Here the aim is to adjust the pressure until the volume per atom of AlCuPt (Imma) comes within 0.1 Å³ of 13.0 Å³. Each run is a calculation with PET-OMat-S in UPET. The available settings are limited to 0, 2.5, 5 and 10 GPa, and the answer must be sought among these.

At 0 GPa, the calculated value is 13.7 Å³. Our result is too high, and we use what is known to decide the next step. As pressure lowers the volume per atom, the appropriate setting is 5 GPa. With it we obtain 13.4 Å³. If we draw a straight line through the last two runs, it meets the target at roughly 11.7 GPa. We therefore take the nearest available setting, 10 GPa, and obtain 13.0 Å³. This lies within the tolerance, and we stop the search at this point.